Which of the crystals that contain oxygen has the wanted mean nearest-neighbour distance

Problem: which of 13 crystals that contain oxygen has a mean nearest-neighbour distance of 1.90 Å, to within 0.01 Å? We calculate the mean nearest-neighbour distance with PET-OMat-S in UPET, one candidate at a time.

As a guide we use the mean atomic mass, known for all candidates and listed below.

```
candidate	mean atomic mass (u)
GeO2 (P4_2/mnm)	35
In2O (Pn-3m)	82
MgFe4NiO8 (R3m)	31
AlRu2BiO6 (R3)	53
SnPbO3 (Cmcm)	75
MnRu3O8 (C2/m)	41
Si3SnO8 (C2)	28
HfNb3O8 (C222)	49
La3Al2BiO9 (P4/mmm)	55
GaFe3O6 (R3)	33
Ba2HfTiO6 (P4/mmm)	60
Li2TaAsO6 (R-3)	37
ScAl2FeO6 (P-3m1)	25
```

For crystals that contain oxygen, earlier results suggest a simple rule: a higher mean atomic mass usually means a larger mean nearest-neighbour distance. We let this rule steer the search.

The first candidate is MnRu3O8, and its mean nearest-neighbour distance comes out as 1.94 Å.

That is too high, so the next candidate has a lower mean atomic mass: Li2TaAsO6, with 37 u. It gives 1.90 Å.

The answer is Li2TaAsO6: its result, 1.90 Å, meets the target. In total, two runs were needed.